### The effective electron mass of crystals that contain gallium and the search for a prescribed value

The following question is considered: which of 11 crystals that contain gallium has an effective electron mass of 0.215 mₑ, within 0.010 mₑ? The effective electron mass is obtained with r2SCAN+D3(BJ) in GPAW 26.7.0, one candidate after another. For each candidate, the minimum direct gap has already been calculated. The values are given below.

```json
[
  {"candidate": "Ga2SeS", "structure": "C2/m", "minimum direct gap (eV)": 1.7},
  {"candidate": "Ga2TeSe", "structure": "Cm", "minimum direct gap (eV)": 1.5},
  {"candidate": "Ga7InSe8", "structure": "P3m1", "minimum direct gap (eV)": 1.3},
  {"candidate": "GaInS2", "structure": "P-3m1", "minimum direct gap (eV)": 1.5},
  {"candidate": "Al2Ga6TeSe7", "structure": "P3m1", "minimum direct gap (eV)": 1.1},
  {"candidate": "GaN", "structure": "zinc blende", "minimum direct gap (eV)": 2.2},
  {"candidate": "Ga6In2Te3Se5", "structure": "P3m1", "minimum direct gap (eV)": 0.9},
  {"candidate": "Ga4SeS3", "structure": "P3m1", "minimum direct gap (eV)": 2.0},
  {"candidate": "Ga4TeSe3", "structure": "P3m1", "minimum direct gap (eV)": 1.0},
  {"candidate": "GaInSeS", "structure": "P6_3mc", "minimum direct gap (eV)": 1.3},
  {"candidate": "Ga5In3Se6S2", "structure": "P3m1", "minimum direct gap (eV)": 1.2}
]
```

The choice is guided by a trend seen in earlier results for crystals that contain gallium: among them, a larger minimum direct gap mostly goes with a larger effective electron mass. The calculation is first performed for Ga4SeS3, yielding an effective electron mass of 0.543 mₑ. To lower the result, a crystal with a smaller minimum direct gap is required, and Ga4TeSe3, with 1.0 eV, is selected. It gives 0.152 mₑ. If the last two results are joined by a straight line, the target corresponds to a minimum direct gap of about 1.2 eV. Among the remaining crystals, Ga5In3Se6S2, at 1.2 eV, lies nearest. It yields 0.152 mₑ. The value is too low. The next candidate is therefore Ga7InSe8, whose minimum direct gap is larger, at 1.3 eV, and for which 0.142 mₑ is obtained. For Ga7InSe8, the result departs from the target instead of approaching it. The minimum direct gap therefore cannot be the sole guide, and the search goes on. To raise the result, a crystal with a larger minimum direct gap is required, and Ga2TeSe, with 1.5 eV, is selected. It gives 0.220 mₑ. This crystal meets the target of 0.215 mₑ within the tolerance and is thus the one that was sought. The search required five runs.